# Pressure and the minimum direct gap of K2SnPbBr6 (P4/mmm)

The task is to find the pressure that brings the minimum direct gap of K2SnPbBr6 (P4/mmm) to 0.827 eV. A deviation of up to 0.020 eV is accepted. We use PBE in the unnamed code. Only the settings 0, 0.5, 1 and 2 GPa are available for runs.

We start at 2 GPa. The result is 0.629 eV.

The search started from an extreme setting. That run gave a value that was too low. All remaining settings therefore lie on one side. The next choice was 1 GPa, which gave 0.825 eV.

The result lies within the tolerance. No further runs are needed.